To find the pressure at which MgS (rock salt) has a lattice thermal conductivity at 300 K of 43.01 W/(m K) (within 2.00 W/(m K)), calculations were run with PBEsol using VASP. The settings covered by the runs are 0, 5, 10 and 15 GPa. No other settings can be checked with this data.

Starting at 0 GPa, the calculation gives 18.19 W/(m K).

The first run used a setting at one end of the available range, and its value came out too low. Only settings on one side of it remain, so the next run uses 10 GPa. It gives 42.60 W/(m K).

The result is within the tolerance, so the search stops here.